We search 9 crystals that contain oxygen for a volume per atom of 12.7 Å³, within 0.1 Å³, calculating one candidate after another with PBEsol as implemented in Quantum ESPRESSO.

For guidance, the table below gives the known mean atomic mass of every candidate.

```
candidate            mean atomic mass (u)
Ba2SrWO6 (R-3)                       64.2
MgHgO2 (Pmmn)                        64.2
Ca2ZrTiO6 (I4/m)                     31.5
BaMn4O8 (R-3m)                       37.3
Ta2ZnO6 (P4_2/mnm)                   58.1
Ti3SiO8 (R-3)                        25.0
BaSrZrHfO6 (P4/nmm)                  59.1
KLaNb2O6 (I-42m)                     46.0
La2Y2Sc3AlO12 (P-4)                  40.5
```

The choice is guided by earlier results for crystals that contain oxygen: those whose mean atomic mass is higher mostly have a volume per atom that is larger.

Starting with BaSrZrHfO6, the calculation gives 14.2 Å³.

The last result is too high, which points to a crystal with a lower mean atomic mass. For KLaNb2O6, with 46.0 u, we get 12.8 Å³.

That makes it the crystal the search was after, and it ends after two runs.